This protocol describes a search for the biaxial strain in the (001) plane at which the mean nearest-neighbour distance of Li4TiCO6 (C2) equals 1.6501 Å within 0.0007 Å. All runs use r2SCAN in the unnamed plane-wave code. No settings other than -3, -2, -1 and 0 % can be used for a run.

We begin with -3 %, which yields 1.6448 Å. Known from physics: stretching a crystal usually moves its atoms apart. With the current value too low, the search moves to -1 % and obtains 1.6548 Å. From a linear estimate through the two most recent runs, the target should lie at about -1.9 %. The next run is at -2 %, the nearest available setting, and gives 1.6502 Å. That is close enough to the target, and no further run is needed.